Which of 10 crystals that contain indium has a formation energy of -1.03 eV/atom, within 0.04 eV/atom? The formation energy is calculated for one candidate at a time. The calculations use revPBE in SIESTA 5.4.2.

We start from known values. Earlier calculations give the volume per atom of all candidates, listed here.

```
candidate      structure  volume per atom (Å³)
Al3In         Cu3Au type                19.377
GaInS3               R3c                21.591
Al3In3Co2Cu2          Pm                17.045
BaIn4Si3          P4/mmm                27.221
AlIn4P2N3            R3m                19.235
ScInN2             P-4m2                15.739
InCuO               Cmme                19.175
InTl                R-3m                30.626
Y3InN4              Pmmm                14.635
InCu2           P6_3/mmc                16.223
```

The choice is guided by earlier results. In crystals that contain indium, the volume per atom and the formation energy mostly rise together. A larger volume per atom points to a higher formation energy.

The first calculation is for Y3InN4. It gives a formation energy of -1.30 eV/atom. Too low. The next candidate needs a larger volume per atom. That is Al3In3Co2Cu2, at 17.045 Å³. Its result is -0.08 eV/atom. Use a straight line through the two latest results. It suggests a volume per atom of about 15.168 Å³. The nearest candidate left is ScInN2, at 15.739 Å³. It gives -0.81 eV/atom. The search ends here without a match. The results so far and the guiding rule place the wanted volume per atom between 14.635 Å³ and 15.739 Å³. No untried candidate falls in that range. The closest result came from ScInN2, with -0.81 eV/atom.